Worked example: a target formation energy among crystals that contain hafnium

Exercise: which of 13 crystals that contain hafnium has a formation energy of -3.581 eV/atom, within 0.100 eV/atom? The formation energy is calculated with r2SCAN in VASP 6.6.1, one candidate at a time. From earlier calculations, the candidates have the following values of volume per atom.

\begin{tabular}{lrr}
\hline
candidate & structure & volume per atom (Å³) \\
\hline
Hf3Cu4As2 & P-62m & 15.299 \\
ZrHfPb2O6 & I4mm & 14.386 \\
HfTiTaN3 & P-3m1 & 10.601 \\
HfNb3Mo2C3 & P3m1 & 13.800 \\
ZrHf2NbO8 & P2 & 13.804 \\
Ca2HfTiO6 & P4/mmm & 12.537 \\
Zr6HfTiN8 & P2/m & 11.707 \\
Hf2Ir & I4/mcm & 19.746 \\
Sr3Hf3In2C2 & P-4m2 & 23.209 \\
HfNb2N3 & P-3m1 & 10.986 \\
MgHf4ZnI2N6 & I4/mmm & 14.879 \\
HfSiO4 & P2\_1/c & 9.900 \\
KHf2BiO6 & Fm-3m & 13.711 \\
\hline
\end{tabular}

For crystals that contain hafnium, earlier results show that those with a larger volume per atom mostly have a higher formation energy, so the choice follows volume per atom. First, Sr3Hf3In2C2. Its formation energy comes out as -0.102 eV/atom. Too high, so the next pick has a smaller volume per atom: Ca2HfTiO6, 12.537 Å³, giving -3.487 eV/atom. Its value matches -3.581 eV/atom within the tolerance, so this is the crystal looked for.